Task: among 11 crystals of space group Pm that contain oxygen, find one with an effective electron mass of 0.389 mₑ ± 0.030 mₑ. Candidates are calculated one by one with PBEsol in VASP 6.6.1.

Values of minimum direct gap for the candidates are known from earlier calculations and are given in the following table.

| candidate | minimum direct gap (eV) |
|---|---|
| MgSc2Ga2CdO8 | 2.52 |
| Zr2HfSiO8 | 2.75 |
| NaLiHf4Bi2O12 | 3.61 |
| MgCd3Sn2O8 | 0.93 |
| La2LuScO6 | 3.61 |
| TaNbAs2O10 | 1.31 |
| Zr2TiPb3O9 | 2.77 |
| MgSc2In2CdO8 | 1.78 |
| MgSc2Al2CdO8 | 3.11 |
| GaIn3O6 | 1.08 |
| TiSi2GeO8 | 1.35 |

Previous results show that, for crystals of space group Pm that contain oxygen, the minimum direct gaps and effective electron masses mostly rise together: a larger minimum direct gap goes with a larger effective electron mass. The choice was made accordingly.

First run, La2LuScO6: effective electron mass 0.634 mₑ. To bring the value down, Zr2HfSiO8 is calculated (minimum direct gap 2.75 eV, smaller): 0.698 mₑ. Contrary to expectation, Zr2HfSiO8 lies further from the target. So the minimum direct gap alone does not decide the outcome, and the search goes on. To bring the value down, MgSc2In2CdO8 is calculated (minimum direct gap 1.78 eV, smaller): 0.346 mₑ. The value falls short of the target. A larger minimum direct gap is chosen, that of MgSc2Ga2CdO8 (2.52 eV), giving 0.363 mₑ. With this result the search ends, since this crystal is the one being looked for.